Searching crystals of space group Pmm2 for a target transverse speed of sound

Which of these 9 crystals of space group Pmm2 has a transverse speed of sound of 2.607 km/s, give or take 0.070 km/s? We go through them one by one, computing the transverse speed of sound with PET-OMat-S in UPET.

From earlier calculations we already know the volume per atom of each candidate, which is listed here:

```
candidate     volume per atom (Å³)
GaInAsN                     19.466
Fe3NiPdPt                   13.041
Fe3Co5                      10.017
MnPdS2                      19.299
Al3Ga3Sb4As2                27.915
MnFeNi5Pt                   11.855
TaNb3As2P2                  16.964
Co3Ag3Sn2                   16.319
LuZrHf2                     23.862
```

Earlier results for crystals of space group Pmm2 show that a larger volume per atom mostly goes with a lower transverse speed of sound, and we use that to pick the next candidate.

Our first pick is MnPdS2. It comes out at 1.590 km/s. We're below the target, so we pick MnFeNi5Pt, whose volume per atom of 11.855 Å³ is smaller. That gives 2.974 km/s. Drawing a straight line through the last two points, the target should sit near a volume per atom of 13.829 Å³. The closest remaining candidate is Fe3NiPdPt, at 13.041 Å³, which gives 2.637 km/s. This is the one we wanted, and the search ends after three runs.